Looking through crystals of space group R3m that contain nitrogen for the minimum optical phonon frequency we are after

Here is the question. Which of these 13 crystals of space group R3m that contain nitrogen has a minimum optical phonon frequency of 98.1 cm⁻¹, within 5.0 cm⁻¹? We calculate the minimum optical phonon frequency one candidate at a time, with GFN1-xTB in tblite 0.8.0. Each candidate comes with a known mean atomic mass. The table shows these values.

```
candidate   mean atomic mass (u)
HfTi3CN3                   47.02
B2PN                       16.65
B4As2PN                    29.76
Ga5As4N                    66.23
B5P3N2                     17.50
Al2Ga3As4N                 57.68
HfTi3C3N                   46.52
B5P4N                      19.20
ZrSi4GeN8                  27.73
B4P3N                      18.77
In5P4N                     71.20
Si4GePbN8                  36.02
GaB4N5                     18.30
```

Earlier results for crystals of space group R3m that contain nitrogen show a trend. Those with a higher mean atomic mass mostly have a lower minimum optical phonon frequency. We use this to guide the choice. We start with B4As2PN. The result is 110.0 cm⁻¹. The result is too high, so the next mean atomic mass should be higher. Si4GePbN8 has 36.02 u. It gives 128.9 cm⁻¹. That is a step back. Si4GePbN8 moved away from the target, against the trend. So the mean atomic mass alone does not decide it. To bring the value down, the next candidate is HfTi3C3N, with a higher mean atomic mass of 46.52 u. It gives 97.7 cm⁻¹. This meets 98.1 cm⁻¹ within the tolerance. So the search has found its crystal.